Matching a wanted minimum direct gap within crystals that contain tellurium

Among 12 crystals that contain tellurium, we are looking for a minimum direct gap of 0.488 eV, within 0.090 eV, calculating one candidate after another with r2SCAN in GPAW. Before these calculations, we relaxed all structures with PBEsol.

The mean atomic mass is already known for every candidate and is listed below.

<table>
<tr><th>candidate</th><th>structure</th><th>mean atomic mass (u)</th></tr>
<tr><td>InCuTe2</td><td>I-42d</td><td>108.4</td></tr>
<tr><td>FeTe2</td><td>Pnnm</td><td>103.7</td></tr>
<tr><td>Zn2TeS</td><td>P3m1</td><td>72.6</td></tr>
<tr><td>LiScTe2</td><td>R-3m</td><td>76.8</td></tr>
<tr><td>Zn6Te5Se</td><td>Cm</td><td>92.4</td></tr>
<tr><td>MgTe</td><td>wurtzite</td><td>76.0</td></tr>
<tr><td>Y3CuTeSeS3</td><td>P-6</td><td>70.3</td></tr>
<tr><td>Cs2TeCl6</td><td>Fm-3m</td><td>67.3</td></tr>
<tr><td>ZnGa2Te4</td><td>I-4</td><td>102.2</td></tr>
<tr><td>ZnTeO4</td><td>F-43m</td><td>42.8</td></tr>
<tr><td>KLiTe</td><td>P6_3/mmc</td><td>57.9</td></tr>
<tr><td>BaCuTeF</td><td>P4/nmm</td><td>86.9</td></tr>
</table>

Earlier results for crystals that contain tellurium show that those with a higher mean atomic mass mostly have a smaller minimum direct gap. We use this to guide the choice. The search opens with Zn2TeS. Its minimum direct gap is 0.766 eV. Too high. Going to a higher mean atomic mass, we tried LiScTe2 (76.8 u) and got 1.458 eV. The result for LiScTe2 moved away from the target, against the rule of thumb, so the mean atomic mass is not all that matters. We carry on with the search. To bring the value down to the target, we chose a crystal with a higher mean atomic mass, namely ZnGa2Te4 at 102.2 u. The result is 1.585 eV. For ZnGa2Te4 the result moved away from the target, which shows that the mean atomic mass alone does not settle it. The search continues. To bring the value down to the target, we chose a crystal with a higher mean atomic mass, namely InCuTe2 at 108.4 u. The result is 0.465 eV. This crystal meets the target of 0.488 eV, which completes the search.